## Tuning the lattice parameter a of InCuO2 (P4mm) by pressure

Looking for the pressure that gives InCuO2 (P4mm) a lattice parameter a of 3.927 Å (within 0.005 Å). Using PET-OMat-S in UPET. We can compute at 0, 4, 8, 12 and 16 GPa and at no other settings.

Started at 0 GPa. Result: 3.994 Å. So far the value is too high. We know that pressure usually shortens the lattice parameters. That points to 8 GPa, which gives 3.930 Å. That is within the tolerance. We stop here.